The task is to find, among 14 crystals that contain aluminium, one with an elastic constant C13 of 90 GPa, to within 3 GPa. Each candidate is calculated separately with PET-OMAD-S in UPET.

Earlier calculations give the formation energy for every candidate, as listed below.

| candidate | structure | formation energy (eV/atom) |
|---|---|---|
| Al2GaAs2N | I-4m2 | -0.4573 |
| Al2Ga4PN5 | P3m1 | -0.7322 |
| ZrAlWC | P-6m2 | -0.4072 |
| Al2AsN | P-4m2 | -0.6130 |
| Zr3Hf3Al6C10 | P-3m1 | -0.6125 |
| Al4In3Sb4As3 | R3m | -0.1602 |
| Al2CuRu3 | P-3m1 | -0.2389 |
| Al3SbAs2 | I-4m2 | -0.3043 |
| Al2InB3N6 | P3m1 | -0.6805 |
| Al2B2Sb3As | R3m | 0.3106 |
| Al2InAs2P | I-4m2 | -0.3748 |
| Al2Ga5Sb3As4 | R3m | -0.2169 |
| YAl2GaN4 | P-42m | -1.1254 |
| Zr4AlCd | P-6m2 | -0.2107 |

To choose among the candidates, we use what earlier results for crystals that contain aluminium show: a higher formation energy mostly comes with a lower elastic constant C13.

First calculated is Al2B2Sb3As, and the result is 45 GPa. That is too low, so the next candidate has a lower formation energy: Al4In3Sb4As3, with -0.1602 eV/atom. It gives 29 GPa. Contrary to the rule of thumb, Al4In3Sb4As3 takes the value further from the target. Clearly the formation energy is not the only factor, and we go on. Since the result lies below the target, we turn to a crystal with a lower formation energy. This is Al2Ga4PN5, at -0.7322 eV/atom, and it gives 90 GPa. This crystal meets the target of 90 GPa, and the search stops after three runs.